**Finding the strain along [111] under uniaxial stress that gives Ba2ZrPbO6 (Fm-3m) a chosen transverse strain**

The question is at which strain along [111] under uniaxial stress the transverse strain of Ba2ZrPbO6 (Fm-3m) reaches −0.136 %, within 0.030 %. Calculations with vdW-DF-C09 in SIESTA are used to answer it. No settings other than -1, -0.5, +0.5 and +1 % can be run.

The search begins at −1 %, which yields 0.282 %. The value so far is too high. It is known that a crystal that is stretched in one direction usually shrinks across it. The next run therefore uses +0.5 %, which gives −0.136 %. With this value the target is reached within the tolerance. The search is complete.